For ReWSe2S2 (P-6m2), which biaxial strain in the (0001) plane gives a density of states near the Fermi level of 0.55 states/eV per atom? A result within 0.01 states/eV per atom counts. We find out with r2SCAN+rVV10 in VASP 6.6.1. Only a fixed set of settings can be run: 0, +0.75, +1.5 and +2.25 %.

We start at +2.25 %. The result is 0.61 states/eV per atom. The first run sat at one end of the settings, and the value was too high. There is nowhere to go but the other way. So the next run uses +0.75 %, which gives 0.49 states/eV per atom. From the last two runs, a linear estimate puts the target at about +1.50 %. We take +1.5 %, the closest available. It gives 0.55 states/eV per atom. This is close enough to the target of 0.55 states/eV per atom, and we stop after three runs.